Task: find which of 10 crystals that contain indium has a shear modulus of 21 GPa within 3 GPa, calculating the shear modulus with PET-OMAD-S in UPET 0.3.1 for one candidate at a time.

Volume per atom for each candidate, from earlier calculations:

```
candidate,volume per atom (Å³)
ScIn2N3 (P3m1),15.0
HfIn3N4 (Pm-3m),12.5
AlIn4Sb5 (Imm2),33.4
Al2In4SbP5 (Pm),24.9
Al5In3Sb2As2P4 (Cm),24.9
InBPN (R3m),13.7
YIn3N4 (Pm-3m),13.1
In6MoO12 (R-3),12.3
Zn3In2Si3N8 (Pm),11.6
GaIn5P6 (P31m),24.5
```

Guide: for crystals that contain indium, earlier results show a lower shear modulus mostly where the volume per atom is larger.

For Zn3In2Si3N8, tried first, the shear modulus comes out at 81 GPa. To come down, the search turns to a larger volume per atom: Al2In4SbP5 (volume per atom 24.9 Å³) yields 30 GPa. Too high. Next is AlIn4Sb5, whose volume per atom is larger (33.4 Å³). Result: 21 GPa. The result meets 21 GPa within the tolerance, and this crystal is the one looked for.